The question is at what thickness of a film with (110) faces the minimum direct gap of AlAs (zinc blende) equals 2.907 eV, give or take 0.030 eV. Each run is an HSE06@PBE calculation in GPAW 26.7.0. The structures come from an earlier relaxation with r2SCAN. Only a fixed set of settings can be run here: 4, 8, 12 and 16.1 Å.

Run one is at 12 Å and yields 2.283 eV.

The value is below the target. To see which way the setting acts, we try 16.1 Å and get 2.244 eV.

The direction was wrong. A run on the other side, at 8 Å, gives 2.375 eV.

That step went the right way but not far enough, so the next run is further on, at 4 Å. It gives 2.924 eV.

That matches 2.907 eV within the tolerance, so no more runs are needed.